The band gap of crystals of space group P6_3mc and the selection of a candidate

Among 13 crystals of space group P6_3mc, one was sought whose band gap came to 1.62 eV, to within 0.20 eV. The candidates were calculated one by one with r2SCAN, using the unnamed code.

The formation energy of each candidate was known from earlier calculations and is listed in the following table.

```
candidate  formation energy (eV/atom)
HfGeO4                        -2.5895
ZnO                           -1.6269
SiGe                           0.0188
TiNbInC                       -0.7144
LaNbInC                       -0.3755
TiAlMoC                       -0.5914
ZnTe                          -0.5624
SnSiO4                        -2.1420
ScAuC                          0.0169
TiSiO4                        -3.0932
MgAuSn                        -0.3423
YScCO                         -2.0591
ScAlAu                        -0.8085
```

Earlier results for crystals of space group P6_3mc had shown that those with a higher formation energy mostly had a smaller band gap, and this guided the choice. The first crystal calculated was TiSiO4. Its band gap came out at 4.57 eV. Since the result was too high, the search moved to ZnO, a crystal with a higher formation energy of -1.6269 eV/atom. Its value was 1.16 eV. A linear estimate from the last two results placed the target near a formation energy of -1.8247 eV/atom. The closest remaining candidate was YScCO, with -2.0591 eV/atom, which gave 1.61 eV. This crystal was therefore the one sought, and the search ended after three runs.